Which pressure gives NiPdRh4S8 (F-43m) a volume per atom of 16.512 Å³ within 0.040 Å³? Runs with PBE in SIESTA answer this. Runs are possible only at 0, 1.5, 3 and 6 GPa.

First run at 0 GPa gives 17.255 Å³. It is known that pressure lowers the volume per atom. With the value too high, this favours 1.5 GPa, which gives 17.045 Å³. By a straight line through the last two runs, the target lies at about 5.3 GPa. Run at 6 GPa, the nearest available: 16.495 Å³. The search is complete after three runs, as this result lies within tolerance.

Runs in chronological order:

```
pressure (GPa)  volume per atom (Å³)
0                             17.255
1.5                           17.045
6                             16.495
```